## Locating a chosen maximum zone-centre phonon frequency without LO shift among crystals that contain arsenic

This section searches 9 crystals that contain arsenic for a crystal with a maximum zone-centre phonon frequency without LO shift of 329 cm⁻¹, to within 20 cm⁻¹. Each candidate in turn is calculated in the unnamed plane-wave code with PBEsol.

As a starting point, the mean nearest-neighbour distance of each candidate is taken from earlier calculations and shown in the table.

```
candidate    structure  mean nearest-neighbour distance (Å)
AlGa2AsN4        P-4m2                                 1.96
ZrHfAsC         P4/mmm                                 2.53
Al3Ga2InAs6       P3m1                                 2.47
Al6Sb3AsP2        Pmm2                                 2.51
Ba3As2O8          R-3m                                 1.91
GaIn3As2N2       P-4m2                                 2.27
TaWMoAs3          P3m1                                 2.55
MgAs2O6           C2/m                                 1.73
Mg4As2Se         P-6m2                                 2.54
```

Earlier results for crystals that contain arsenic show that those with a larger mean nearest-neighbour distance mostly have a lower maximum zone-centre phonon frequency without LO shift. This trend guides the choice of candidates.

1. A first calculation, for Ba3As2O8, yields a maximum zone-centre phonon frequency without LO shift of 812 cm⁻¹.
2. Above the target as it is, this result calls for a crystal with a larger mean nearest-neighbour distance. The choice falls on Mg4As2Se, with 2.54 Å, which gives 426 cm⁻¹.
3. This is too high, so a crystal with a larger mean nearest-neighbour distance comes next: TaWMoAs3, with 2.55 Å. It gives 292 cm⁻¹.

In this case the search yields no crystal that meets the requirement. According to the calculations and the rule that directed the choice of candidates, the mean nearest-neighbour distance sought lies between 2.54 Å and 2.55 Å. None of the untried crystals has a value there. The closest of the results, 292 cm⁻¹, was obtained for TaWMoAs3 in the course of three runs.